# A prescribed density for Sn3Se4S2 (C2/m) and the biaxial strain in the (100) plane required to reach it

Calculations with PBE+D3(BJ), performed with VASP, are used to establish at which biaxial strain in the (100) plane the density of Sn3Se4S2 (C2/m) comes to 5.486 g/cm³ within 0.004 g/cm³. The settings open to calculation are restricted to 0, +0.5, +1 and +1.5 %.

The search is begun at 0 %, where 5.514 g/cm³ is obtained. The value obtained so far is too high. Since stretching a crystal usually lowers its density, the next run is made at +1 %, which gives 5.460 g/cm³. A straight line through the last two runs reaches the target at about +0.52 %. The nearest available setting is +0.5 %, which gives 5.487 g/cm³. This value lies within the tolerance of the target, so the search is concluded after three runs.